**Which share of Ni replaced by Pt gives Ni8Si7Ge (Pm) the wanted maximum zone-centre vibration frequency**

This entry looks for the share of Ni replaced by Pt at which Ni8Si7Ge (Pm) has a maximum zone-centre vibration frequency of 422.5 cm⁻¹, within 0.5 cm⁻¹. The runs use PET-OMat-S in UPET. No setting other than 37.5, 62.5, 87.5 and 100 % is open for a run.

At 100 %, the first result is 402.2 cm⁻¹. An extreme setting was tried first. The value it gave was too low. Only one direction is left open. With 62.5 %, the value is 422.7 cm⁻¹. The search ends here, after two runs. The result is within the tolerance.